## Identifying a crystal with a target work function among films that contain germanium

Which of 11 films that contain germanium has a work function of 4.43 eV, within 0.04 eV? We calculated the work function with PBEsol in GPAW 26.7.0, one candidate at a time. Values of the mean nearest-neighbour distance from earlier calculations are collected for all candidates in the following table.

```
candidate          crystal structure    film  mean nearest-neighbour distance (Å)
Si2Ge3C(100)                    Imm2   5.4 Å                                 2.14
SrCu2Ge2(100)                 I4/mmm   4.2 Å                                 2.53
TaGe2Sb(11-20)                   R3m   7.3 Å                                 2.64
Be2GaCo4Ge(11-20)               R-3m   5.8 Å                                 2.31
RhGe(001)                       Pnma   9.7 Å                                 2.44
HfTa2Ge6(001)                   C222  13.7 Å                                 2.66
MoSiGe(010)                     Fdd2   4.4 Å                                 2.52
Ti2WGe6(001)                    C222  13.4 Å                                 2.60
FeGe(001)                      P2_13   6.9 Å                                 2.36
CoNiSiGe(010)                 Pmn2_1  10.5 Å                                 2.30
ScNbSiGe(010)                 Pmc2_1  15.5 Å                                 2.56
```

For films that contain germanium, earlier results indicate that the work function is mostly smaller where the mean nearest-neighbour distance is larger. The search made use of this relation.

We began with Ti2WGe6(001), for which the work function is 4.01 eV.

With the value below the target, the search moved to RhGe(001), a crystal with a smaller mean nearest-neighbour distance (2.44 Å), which gives 4.63 eV.

Linear estimation from the two most recent results points to a mean nearest-neighbour distance of about 2.49 Å. Among the remaining crystals, MoSiGe(010), with 2.52 Å, is closest and gave 4.41 eV.

This crystal thus satisfies the target of 4.43 eV within the tolerance and is the one sought.